The aim of this part was to find the number of layers at which the electron affinity of LiHO (P4/nmm) reached 1.008 eV, within 0.006 eV. To answer this, calculations were run with PBEsol+D3(BJ) in VASP 6.6.1. Calculations could be done only for the settings 1, 2, 3 and 4 layers, and no values between or beyond these were available.

The search began at 4 layers, with a result of 0.959 eV. Since the first run had been at the end of the available settings and its value was too low, the remaining candidates all lay on one side. Running 3 layers next gave 0.972 eV. Since the last step moved toward the target without reaching it, the next run was made further on, at 2 layers, and gave 1.006 eV. Since this lay within the tolerance, no further runs were needed, and three runs had been made in total.